The question was which of 11 crystals that contain arsenic would give a band gap of 0.84 eV, with a tolerance of 0.05 eV. Candidates were calculated one after the other with PBE+D3(BJ) in GPAW. All structures used here had first been relaxed with PBE.

The following table lists the mean atomic mass, already known for each candidate.

```
candidate          mean atomic mass (u)
AlIn3Sb3As (Pm)                   101.5
Al7As4P3 (C2)                      41.5
AlGa7As5P3 (Cm)                    61.4
Ga3In3Sb4As2 (Cm)                  99.2
Al2InAsP2 (P3m1)                   50.9
GaIn2As2N (Imm2)                   77.2
BAs (zinc blende)                  42.9
In3Sb3As2P4 (Cm)                   82.0
GaAlAs2 (F-43m)                    61.6
In2AsP (I-42d)                     83.9
GaBAs2 (R3m)                       57.6
```

The choice of the next candidate followed earlier results for crystals that contain arsenic, in which a higher mean atomic mass was mostly accompanied by a smaller band gap.

The first candidate was In3Sb3As2P4, whose band gap came out at 0.00 eV. The value fell short of the target, so the search turned to a crystal with a lower mean atomic mass, GaBAs2 at 57.6 u. The result was 0.20 eV. Because the last result was too low, Al7As4P3, with a lower mean atomic mass of 41.5 u, was calculated next and gave 1.51 eV. A straight line through the last two results put the target at a mean atomic mass of about 49.7 u. Of the candidates left, Al2InAsP2 came nearest, at 50.9 u, and it gave 0.82 eV. That result matched 0.84 eV within the tolerance, so the search stopped after four runs.